# A search of crystals that contain nitrogen for a given band gap

Target: a band gap of 4.468 eV, within 0.200 eV, among 9 crystals that contain nitrogen. Method: HSE06 in VASP, one candidate per run. Lattice and atomic positions were taken from an earlier relaxation carried out with PBEsol.

The following table lists the candidates with their mean atomic mass, which is known beforehand.

| candidate | mean atomic mass (u) |
|---|---|
| YScAl2N4 (P2/m) | 30.48 |
| HfTi3N4 (P4/mmm) | 47.26 |
| Al4Ga2As5N (P3m1) | 53.00 |
| Si2GeN4 (I-42d) | 26.40 |
| Si2GeN4 (Imma) | 26.40 |
| Y2Si3N4O3 (P-42_1m) | 30.51 |
| Sc2MoN2O2 (P-6m2) | 35.12 |
| AlBN2 (R3m) | 16.45 |
| ScGa2InN4 (P-42m) | 44.41 |

For crystals that contain nitrogen, earlier results suggest that the mean atomic mass and the band gap mostly move in opposite directions. Candidates with a higher mean atomic mass are therefore expected to have a smaller band gap.

1. The first run is for Al4Ga2As5N and gives 0.427 eV.
2. The result lies below the target, which points to a lower mean atomic mass. The next candidate is Si2GeN4 (Imma), with 26.40 u, and it gives 3.218 eV.
3. The value is too low, so the search turns to a lower mean atomic mass: AlBN2, at 16.45 u, gives 4.410 eV.

The deviation is within the tolerance. The crystal sought has therefore been found after three runs.